Which biaxial strain in the (100) plane gives TaW (Cmmm) the wanted Fermi velocity

I looked for the biaxial strain in the (100) plane that brings the Fermi velocity of TaW (Cmmm) to 7.13 ×10⁵ m/s, within 0.03 ×10⁵ m/s, using PBEsol in VASP and trying one setting after another. The settings open to us are -3.6, -2.4, -1.2 and 0 %, and no other values can be run.

To begin with I tried 0 %, which gave 6.64 ×10⁵ m/s.

Since the starting run sat at the extreme end of the range and its result was already too low, the search could only move the other way. I tried −2.4 % next and got 7.11 ×10⁵ m/s.

Since this lies within the tolerance, the search was complete after two runs.